The biaxial strain in the (100) plane at which the mean nearest-neighbour distance of Na2Zn2O3 (P4_32_12) reaches 2.051 Å, within 0.001 Å, was determined from r2SCAN calculations performed with VASP. Runs can be performed only at the settings -1, 0, +1 and +2 %, and no intermediate values are accessible.

The search was started at 0 %, where 2.039 Å was found. The value obtained so far was too low. Since stretching a crystal usually moves its atoms apart, the search moved to +1 %, which gave 2.045 Å. A linear estimate from the previous two runs suggests +2.0 %. Accordingly, +2 % was chosen as the nearest available setting, yielding 2.051 Å. This is within the tolerance, and the search was therefore ended.